## Tuning the mean nearest-neighbour distance of LiBr (rock salt) by share of Br replaced by I

Task: find the share of Br replaced by I at which the mean nearest-neighbour distance of LiBr (rock salt) reaches 3.03 Å, within 0.01 Å. Calculations with MACE-MPA-0 in MACE. Runs are available only at 0, 25, 50, 75 and 100 %.

The first calculation, at 50 %, gives 2.88 Å.

To see which way to go from a value that is too low, run at 75 %. It gives 2.97 Å.

From a linear fit to the last two runs, target near 92 %. Closest setting 100 % gives 3.03 Å.

This is within the tolerance around the target of 3.03 Å, so the search ends here after three runs.

Run list, in order of execution:

| share replaced (%) | mean nearest-neighbour distance (Å) |
|---|---|
| 50 | 2.88 |
| 75 | 2.97 |
| 100 | 3.03 |